We are looking for a crystal with a bulk modulus of 47.09 GPa, give or take 3.00 GPa, among 8 crystals of space group P-4m2. Each candidate is calculated in turn with PBE, using SIESTA 5.4.2. The table below gives the mean nearest-neighbour distance of every candidate, taken from earlier calculations.

| candidate | mean nearest-neighbour distance (Å) |
|---|---|
| ZnCdO2 | 2.07 |
| CdHgS2 | 2.56 |
| HgZnTe2 | 2.76 |
| MgZnO2 | 2.00 |
| CdCoO2 | 2.03 |
| GaAlAs2 | 2.49 |
| NaLi2AgSe2 | 2.77 |
| Si3Sn | 2.47 |

Previous results suggest that, for crystals of space group P-4m2, the bulk modulus is mostly lower where the mean nearest-neighbour distance is larger. Candidates are picked with this in mind.

First up is CdCoO2, which gives 114.38 GPa. Since that is too high, HgZnTe2 is run next for its larger mean nearest-neighbour distance (2.76 Å). It gives 50.73 GPa. As the result is above the target, the next candidate should have a larger mean nearest-neighbour distance. NaLi2AgSe2, at 2.77 Å, comes out at 33.80 GPa. Left the search there after three runs. On present results and the search rule, the wanted mean nearest-neighbour distance lies between 2.76 Å and 2.77 Å, but no candidate left untried comes within those bounds. The nearest miss was HgZnTe2 at 50.73 GPa.